Using PBE in VASP, we went through 10 films with (010) faces that contain selenium one candidate at a time, looking for one with an electron affinity of 3.2 eV, within 0.1 eV.

Earlier calculations give the band gap for every candidate, as summarised in the following table.

| candidate | crystal structure | film | band gap (eV) |
|---|---|---|---|
| Na2Au2TeSe(010) | Amm2 | 9.3 Å | 1.989 |
| Cd5Te3Se2(010) | Cm | 6.9 Å | 1.432 |
| Zn2CdSe3(010) | Imm2 | 18.7 Å | 1.186 |
| Ge3TeSeS(010) | Cm | 6.0 Å | 0.661 |
| Mg3Zn3Se5S(010) | Cm | 18.5 Å | 1.965 |
| TlAgSe(010) | Pnma | 9.4 Å | 1.278 |
| Zn3TeSeS(010) | Cm | 8.2 Å | 1.974 |
| Sn2Sb2Se5(010) | Cm | 5.9 Å | 1.155 |
| ZnHg2Se2S(010) | Cm | 8.5 Å | 0.950 |
| Zn3CdHg2Se6(010) | Cm | 19.0 Å | 0.633 |

In earlier results for films with (010) faces that contain selenium, candidates with a larger band gap mostly had a smaller electron affinity, so we let the band gap steer the search.

1. The first candidate is Mg3Zn3Se5S(010), with an electron affinity of 4.0 eV.
2. This is too high, so we turn to a crystal with a larger band gap: Na2Au2TeSe(010), whose band gap is 1.989 eV. It gives 3.2 eV.

The result falls within the tolerance, so this is the crystal the search was after.